The aim is to find, among 9 crystals that contain scandium, one with a density of 2.9 g/cm³ within 0.1 g/cm³. Candidates are calculated one by one using PBE in VASP. The mean atomic mass of each candidate is already known and is listed below.

\begin{tabular}{lrr}
\hline
candidate & structure & mean atomic mass (u) \\
\hline
SrScH6 & Pm & 17 \\
Sc7As & P4/mmm & 49 \\
ScTeI4 & F-43m & 113 \\
Sc3GeBi6 & Fm-3m & 146 \\
Sc4AlAs & F-43m & 47 \\
ScBr & WC type & 62 \\
Sc2B3 & P3m1 & 24 \\
Sc2Cu3 & P6/mmm & 56 \\
Sc2AlN3 & P4/mmm & 26 \\
\hline
\end{tabular}

Earlier results for crystals that contain scandium show that those with a higher mean atomic mass mostly have a higher density, and this guides the choice of the next candidate.

First, Sc3GeBi6 is calculated, giving 7.3 g/cm³.

Too high. The next choice is Sc2B3, whose mean atomic mass of 24 u is lower, and it yields 2.9 g/cm³.

With this result inside the tolerance, the crystal sought has been found.